Calculations with PBE in the unnamed code were performed for one candidate at a time, in order to identify among 12 films with (110) faces that contain silicon one whose work function is 4.797 eV, within 0.040 eV.

For each candidate, the mean nearest-neighbour distance is known from previous calculations and is shown in the table below.

```
candidate          crystal structure                     film  mean nearest-neighbour distance (Å)
CoNi2AuSi4(110)                    –   9 Å, Au at the surface                               2.3253
Si2GeSn(110)                  P4/mmm                    8.2 Å                               2.6165
Na2CdSi(110)                   F-43m                    9.9 Å                               2.8466
Ti3Co2NiSi3(110)                Amm2                    5.2 Å                               2.3159
Nb2Ni5Mo3Si5(110)                  –  10 Å, Nb at the surface                               2.3752
W3Si3Ge2Sn(110)                    –  14 Å, Sn at the surface                               2.6088
VSiGe(110)                      F222                    4.1 Å                               2.4334
CoSi(110)                  CsCl type                   17.7 Å                               2.3680
ZrTiSi2Ge2(110)                 F222                   11.0 Å                               2.6105
CoNiSi2(110)                    Pmm2                    8.7 Å                               2.3089
Pd4Pt2Si2Ge(110)                Amm2                    5.2 Å                               2.3862
Cr2Ni5Mo3Si5(110)                  –  10 Å, Cr at the surface                               2.3543
```

In the search, use was made of the tendency, seen in earlier results for films with (110) faces that contain silicon, of a larger mean nearest-neighbour distance to go mostly with a smaller work function. A value of 2.697 eV was obtained for the first candidate, Na2CdSi(110). A crystal with a smaller mean nearest-neighbour distance was needed after this low value, and CoNiSi2(110), at 2.3089 Å, was calculated, giving 4.880 eV. A straight line through the last two results places the target at a mean nearest-neighbour distance of about 2.3293 Å. Of the remaining candidates, CoNi2AuSi4(110) comes nearest (2.3253 Å), and it gave 4.765 eV. The result matches the target of 4.797 eV, and the search among the crystals was ended.